**Setting the minimum direct gap of Cs2SnI4BrCl (I4mm) by biaxial strain in the (001) plane**

Target: a minimum direct gap of 1.01 eV for Cs2SnI4BrCl (I4mm), to within 0.02 eV, by varying the biaxial strain in the (001) plane. Calculations were done with r2SCAN in GPAW 26.7.0. The settings open to us are limited to -1.5, 0, +1.5 and +3 %.

The first run, at 0 %, gives 0.76 eV. The value lies below the target, so a second point at -1.5 % was calculated to fix the direction. It gives 0.62 eV. From the last two runs, a linear estimate gives roughly +2.7 %. The run at +3 %, the closest available, yields 1.01 eV. This is close enough to 1.01 eV, and the search ends after three runs.